This entry records a search for the biaxial strain in the (100) plane at which TaMoS4 (Cm) has a mean nearest-neighbour distance of 2.425 Å, to within 0.001 Å. All runs use PBE+D3(BJ) in VASP. It should be recorded that runs were possible at -1.5, -0.75, 0, +0.75 and +1.5 % and at no other settings.

The series began at 0 %, with a result of 2.421 Å. Given that stretching a crystal usually moves its atoms apart, a value that is too low indicates on which side the next setting should lie. Accordingly, +1.5 % was chosen and gave 2.430 Å.

A straight line through the last two runs reaches the target at about +0.67 %. The nearest available setting, +0.75 %, gave 2.426 Å. This result falls within the accepted tolerance around the target of 2.425 Å. No further setting was tested.